# Selecting one of the sheets that contain hafnium by its band gap

Out of 12 sheets that contain hafnium we seek one whose band gap is 1.01 eV to within 0.04 eV, computing the band gap for one candidate at a time with PBE in CP2K.

The following values of mean nearest-neighbour distance come from earlier calculations on the candidates.

```
candidate     mean nearest-neighbour distance (Å)
HfRe2Se3S3                                   2.46
ZrHfSeS3O2                                   2.12
ZrHf3TeSe7                                   2.70
Zr3HfSn4Se16                                 2.72
ZrHf2TeSe3S2                                 2.63
Hf2IBrN2                                     2.41
Hf3GeSe6S2                                   2.61
HfNbS4                                       2.51
ZrHfSeSO4                                    2.02
HfPtSnSe6                                    2.62
ZrHf2TeSe4S                                  2.66
Hf2SnSe6                                     2.67
```

For sheets that contain hafnium, earlier results suggest that the mean nearest-neighbour distance and the band gap mostly move in opposite directions. Candidates with a larger mean nearest-neighbour distance are therefore expected to have a smaller band gap.

The first run is for ZrHf2TeSe4S and gives 0.19 eV. The value is too low, so the search turns to a smaller mean nearest-neighbour distance: ZrHfSeS3O2, at 2.12 Å, gives 1.12 eV. The value is too high. We move to a larger mean nearest-neighbour distance and take HfRe2Se3S3 (2.46 Å), which gives 0.49 eV. The result lies below the target, which points to a smaller mean nearest-neighbour distance. The next candidate is Hf2IBrN2, with 2.41 Å, and it gives 1.03 eV. The deviation is within the tolerance. The crystal sought has therefore been found after four runs.